Here I looked for the biaxial strain in the (110) plane that gives ZnCdTe2 (P-4m2) a strain normal to the plane of 1.114 %, allowing a deviation of 0.200 %. All runs used bond-order in LAMMPS 22 Jul 2025. Since the calculations can only be done at -2.4, -1.2, +1.2 and +2.4 %, the question really comes down to which of these settings gets closest.

I started at −2.4 %, which gives 2.404 %. The current result is too high, and a crystal that is stretched in a plane usually gets thinner across it. Putting those two together, the next setting to try was −1.2 %. It gave 1.193 %. That is close enough to 1.114 %, so no further runs were needed.